**Searching crystals of the NiAs type for a target bulk modulus**

Calculations with CP2K at the LDA level are applied to 10 crystals of the NiAs type, one at a time, to find a crystal whose bulk modulus is 75.2 GPa within 3.0 GPa.

Earlier calculations provide the mean nearest-neighbour distance for every candidate, as summarised below.

```
candidate  mean nearest-neighbour distance (Å)
BiSe                                     3.035
InP                                      2.731
CuTe                                     2.677
MnTe                                     2.783
CoBi                                     2.625
GaN                                      2.120
HgSe                                     2.837
GaAs                                     2.647
SiGe                                     2.582
MnSe                                     2.586
```

Earlier results for crystals of the NiAs type point to a common trend: where the mean nearest-neighbour distance is larger, the bulk modulus is mostly lower. This relation guided the choice of candidates.

Calculated first, SiGe has a bulk modulus of 85.8 GPa.

The value lies above the target, which points to a candidate whose mean nearest-neighbour distance is larger. For CoBi, with 2.625 Å, the result is 127.4 GPa.

The value for CoBi departs from the target rather than approaching it, a reminder that the mean nearest-neighbour distance is not the only factor involved. As the result exceeds the target, the search turns to a crystal with a larger mean nearest-neighbour distance, namely HgSe (2.837 Å), and obtains 75.7 GPa.

As this result meets the target within the tolerance, this crystal is the one being looked for, and the search was complete after three runs.